**The share of As replaced by Sb at which Ga2InAs2P (Imm2) reaches the wanted lattice parameter c**

We looked for the share of As replaced by Sb that brings the lattice parameter c of Ga2InAs2P (Imm2) to 4.149 Å, with a tolerance of 0.010 Å, using PET-OMAD-S in UPET. Our choice was restricted to the settings we could actually run, which were 0, 25, 50, 75 and 100 %.

We started at 25 % and got 4.104 Å. The value is below the target, but from a single run we do not know in which direction to move. A second run at 50 % gives 4.152 Å. This meets the target of 4.149 Å within the tolerance, which ends the search. Between the runs we made, exactly 4.149 Å should be reached near 48.4 %.